For Si2N2O (Cmc2_1), I searched for the biaxial strain in the (010) plane that gives a volume per atom of 11.419 Å³ within 0.030 Å³, using PBEsol in the unnamed plane-wave code. Only -3, -2, -1 and 0 % can be run, and nothing in between.

Starting at 0 % gives 11.974 Å³. The value so far is too high. Since stretching a crystal usually gives it more volume, the next setting to try is -2 %, which gives 11.597 Å³. A straight-line estimate through the last two runs gives about -2.9 %. Running the nearest setting, -3 %, yields 11.405 Å³. That is close enough to 11.419 Å³ to be within the tolerance, so no further runs are needed.